Control of the pressure to set the mean nearest-neighbour distance of Zr3PbO4F6 (Fm-3m)

For Zr3PbO4F6 (Fm-3m), the pressure required for a mean nearest-neighbour distance of 2.138 Å within 0.003 Å is located by successive PET-OMAD-S runs in UPET. Calculations are available only at the following settings: 0, 4, 8, 12 and 16 GPa.

Starting at 0 GPa, the calculation returns 2.178 Å. The current value is too high. Since pressure usually brings the atoms closer together, the next run uses 8 GPa and gives 2.149 Å.

From a straight line through the last two runs, the target lies at about 11.0 GPa. The run at 12 GPa, the closest available setting, gives 2.136 Å. This lies within the tolerance, and the search ends.

The complete run sequence, in order of execution, is given below.

| pressure (GPa) | mean nearest-neighbour distance (Å) |
|---|---|
| 0 | 2.178 |
| 8 | 2.149 |
| 12 | 2.136 |